**Finding a target Young's modulus among crystals that contain tin**

This memo tracks a search through 10 crystals that contain tin for a Young's modulus of 465.4 GPa, within 9.0 GPa. Each candidate is run separately with PBE in VASP. We already have the mean nearest-neighbour distance of every candidate from earlier calculations. The table sums it up.

| candidate | structure | mean nearest-neighbour distance (Å) |
|---|---|---|
| MgSnN2 | P-4m2 | 2.0993 |
| Cd2Sn3O8 | C2/m | 2.1110 |
| SnSiO4 | Cmmm | 1.8539 |
| Cd2SnO4 | Pbam | 2.1620 |
| Si7Sn | P-43m | 2.4127 |
| SnC7 | P-43m | 1.7178 |
| MgSnS2 | P4/mmm | 2.7908 |
| Ba2ZrSnO6 | P4/mmm | 2.2745 |
| Mg4SnPbO8 | F-43m | 2.0573 |
| MgSnO3 | cubic perovskite | 2.1795 |

Earlier work on crystals that contain tin gives a useful rule of thumb: larger mean nearest-neighbour distance, mostly lower Young's modulus. That is what steers the next pick.

1. The first candidate is Mg4SnPbO8, and its Young's modulus comes out at 154.5 GPa.
2. Since the value is too low, we try SnC7, which has a smaller mean nearest-neighbour distance of 1.7178 Å. Result: 470.1 GPa.

That matches the target of 465.4 GPa, and the search ends with this crystal.